My goal was to find, among 10 crystals of space group R-3m that contain selenium, one whose bulk modulus comes to 34.1 GPa within 2.0 GPa. I ran LDA calculations in CP2K 2026.2 for one candidate at a time. Earlier calculations give the formation energy for each candidate, as follows:

<table>
<tr><th>candidate</th><th>formation energy (eV/atom)</th></tr>
<tr><td>Cd2SeS</td><td>−0.5141</td></tr>
<tr><td>Y2Se3</td><td>−1.8753</td></tr>
<tr><td>Sc2Se3</td><td>−1.7348</td></tr>
<tr><td>Ge2SeS</td><td>−0.2743</td></tr>
<tr><td>ZnPbSe2</td><td>−0.4330</td></tr>
<tr><td>Pb2SeS</td><td>−0.5618</td></tr>
<tr><td>GeBi2Se4</td><td>−0.0783</td></tr>
<tr><td>Hg2SeS</td><td>−0.1559</td></tr>
<tr><td>In2Se3</td><td>−0.4992</td></tr>
<tr><td>ZnGeSe2</td><td>−0.3106</td></tr>
</table>

Earlier results for crystals of space group R-3m that contain selenium show that those with a higher formation energy mostly have a higher bulk modulus, so I used that to guide my choice.

First up was GeBi2Se4, at 56.9 GPa. Too high. Next I took Cd2SeS, whose formation energy is lower (−0.5141 eV/atom), and got 80.8 GPa. Cd2SeS moved the result away from the target despite its formation energy, which shows that formation energy isn't the whole story. The search went on from there. Because the result is too high, we choose Y2Se3, whose formation energy of −1.8753 eV/atom is lower. Its result is 34.8 GPa. So this is the crystal I was looking for, and I stopped after three runs.